The question addressed is which pressure brings the density of NaNbSb2O6 (P4mm) to 5.43 g/cm³, within 0.01 g/cm³. Answers are obtained from MACE-MPA-0+D3(BJ) calculations carried out in MACE. Within this study, a crystal can be evaluated at 0, 1, 2 and 4 GPa only.

The search begins at 0 GPa, where the result is 5.20 g/cm³. So far the value is too low. It is known that pressure raises the density. The search therefore moves to 1 GPa, and the result is 5.27 g/cm³. A linear estimate from the last two runs places the target near 3.3 GPa. The closest setting available is 4 GPa, which yields 5.43 g/cm³. The target of 5.43 g/cm³ is thereby met within the tolerance, and the search stops here.